Which of 12 sheets that contain sulfur has an interlayer binding energy of 0.3162 J/m², within 0.0070 J/m²? To answer this, the interlayer binding energy is computed for each candidate in turn, with LDA in GPAW.

The candidates and their layer spacings, taken from earlier calculations, are as follows.

```
candidate                         form  layer spacing (Å)
NbS2                parallel, S over S               6.30
WS2          parallel, S over a hollow               6.06
GeSeS              parallel, S over Se               6.54
WTeS             turned 180°, S over W               6.47
SnS2             turned 180°, S over S               6.60
HfSeS            turned 180°, S over S               5.96
TaS2       parallel, S over a deeper S               5.71
WSeS             turned 180°, S over W               6.23
ZrS2             turned 180°, S over S               6.19
Ga2SeS             parallel, S over Ga               7.72
HfTeS          turned 180°, Te over Hf               6.32
In2SeS          turned 180°, S over Se               8.85
```

For sheets that contain sulfur, a larger layer spacing has in earlier results usually been accompanied by a lower interlayer binding energy. The next candidate was selected accordingly. The first calculation, for WS2, yields an interlayer binding energy of 0.1940 J/m². The result lies below the target, so TaS2, whose layer spacing is smaller at 5.71 Å, is calculated next. It yields 0.3156 J/m². This crystal is therefore the one sought.